**Locating the strain along [010] under uniaxial stress at which SnSeS (Cm) reaches a target effective hole mass**

Calculations with PBE+D3(BJ) in VASP determine the strain along [010] under uniaxial stress at which SnSeS (Cm) has an effective hole mass of 0.524 mₑ, to within 0.004 mₑ. Runs are available only at -2, -1, 0 and +2 %.

At 0 % the result is 0.561 mₑ.
The result exceeds the target, but one point does not fix the direction. Second run at -2 %: 0.517 mₑ.
Bracketed by -2 % and 0 %. The run at -1 % gives 0.535 mₑ.
The search stops with no accepted setting. The results for -2 % and -1 %, which are neighbouring settings, enclose the target of 0.524 mₑ, but both miss the tolerance. -2 % gives the nearest value, 0.517 mₑ. A linear estimate places the target near -1.6 %.